**Screening of crystals that contain lead by mean nearest-neighbour distance**

From a set of 12 crystals that contain lead, a crystal with a mean nearest-neighbour distance of 2.114 Å, allowing a deviation of 0.030 Å, is to be found. Each candidate is calculated individually in VASP at the PBEsol level.

Before the search, the mean atomic mass of each candidate is already available, as shown in the following table.

| candidate | structure | mean atomic mass (u) |
|---|---|---|
| Si4Sn3Pb5 | P3m1 | 125.4 |
| Mg3Pb2SeS4 | Imm2 | 69.5 |
| CdPbTe2 | P-4m2 | 143.7 |
| Zr2Pb3S7 | I4/mmm | 85.7 |
| InPt5Pb | P4/mmm | 185.3 |
| LiInPtPb | F-43m | 131.0 |
| ZrRu2Pb3O9 | Cmmm | 70.6 |
| YPb2PS6 | Fm-3m | 72.7 |
| MnAl2RePb2 | P-4m2 | 118.3 |
| Cs2PbCl6 | Fm-3m | 76.2 |
| HfGePbO6 | P2 | 61.6 |
| SrZrOsPbO6 | I-4 | 67.2 |

For crystals that contain lead, it is known from earlier results that a higher mean atomic mass is mostly accompanied by a larger mean nearest-neighbour distance. This trend is used to select the next candidate. The first candidate is Cs2PbCl6, for which a mean nearest-neighbour distance of 2.795 Å is obtained. The last result exceeds the target. A candidate with a lower mean atomic mass is therefore calculated: HfGePbO6 (61.6 u), which yields 1.836 Å. A linear estimate from the last two results places the target near a mean atomic mass of 65.8 u. The closest remaining candidate is SrZrOsPbO6, at 67.2 u, which yields 2.127 Å. The search ends here, since this crystal reaches the target of 2.114 Å within the tolerance after three runs.